The search concerns AlFeBi2O6 (P4/mmm): which pressure gives a lattice parameter a of 3.734 Å, within 0.002 Å? It is carried out with PBEsol in the unnamed code. Only the settings 0, 1.5, 3, 4.5 and 6 GPa can be used for runs.

The search begins at 0 GPa, which gives 3.758 Å. The value so far is too high. Since pressure usually shortens the lattice parameters, 3 GPa was run next. It gave 3.741 Å. The last two runs, joined by a straight line, point to about 4.2 GPa. At 4.5 GPa, the nearest available, 3.733 Å is obtained. This result lies within the tolerance, so no further runs are needed. Total: three runs.

The table below lists the runs described above, in the sequence in which they were performed.

| pressure (GPa) | a (Å) |
|---|---|
| 0 | 3.758 |
| 3 | 3.741 |
| 4.5 | 3.733 |